We looked for the thickness of a film with (11-20) faces that brings the mean nearest-neighbour distance of Co2PBr (P-6m2) to 2.1942 Å, with a tolerance of 0.0010 Å, using PBEsol in Quantum ESPRESSO 7.5. Our choice was restricted to the settings we could actually run, which were 4.8, 6.4, 8 and 9.6 Å.

At 8 Å, the result is 2.2029 Å. The value is above the target, but from a single run we do not know in which direction to move. A second run at 4.8 Å gives 2.1878 Å.

The runs at 4.8 Å and 8 Å enclose the target. At 6.4 Å, between them, the result is 2.1937 Å. We stopped here, since this result is within the tolerance. In total the search took three runs.

All of the runs described so far are summarised in the table below, in the order in which they were made.

| thickness (Å) | mean nearest-neighbour distance (Å) |
|---|---|
| 8 | 2.2029 |
| 4.8 | 2.1878 |
| 6.4 | 2.1937 |